## Maximum zone-centre phonon frequency without LO shift across crystals that contain copper

Which of 11 crystals that contain copper gives a maximum zone-centre phonon frequency without LO shift of 207.67 cm⁻¹? We accept results within 6.00 cm⁻¹. Calculations use PET-OMat-S in UPET, one candidate at a time. The bulk modulus of every candidate is already known from earlier calculations. Here they are.

| candidate | structure | bulk modulus (GPa) |
|---|---|---|
| NiCuIrRu | Pmm2 | 229.92 |
| GaCuHg2Te4 | I-4 | 39.69 |
| NiCu4AgBi2 | Pm | 90.59 |
| NiCuRu2 | Pmmm | 226.37 |
| AlCu2Mo3 | P4/mmm | 191.18 |
| CoCuAg2 | P-6m2 | 117.77 |
| TiNbCu2 | Pmmm | 135.34 |
| Ni3Cu2AgSn2 | Pmm2 | 125.34 |
| Al6NiCu2Ru3 | Cmmm | 158.66 |
| Al4Ni2CuAg | P4/mmm | 133.05 |
| ZrCu | CsCl type | 114.25 |

Earlier results for crystals that contain copper show a trend. Those with a higher bulk modulus mostly have a higher maximum zone-centre phonon frequency without LO shift. We use this to guide the choice.

First up is Al6NiCu2Ru3, with a maximum zone-centre phonon frequency without LO shift of 408.30 cm⁻¹. Since the value is too high, we look for a lower bulk modulus. GaCuHg2Te4 has 39.69 GPa. It gives 188.01 cm⁻¹. This is too low. So we pick a crystal with a higher bulk modulus: NiCu4AgBi2, at 90.59 GPa. It gives 207.10 cm⁻¹. This is the crystal the search was after. It took three runs to find it.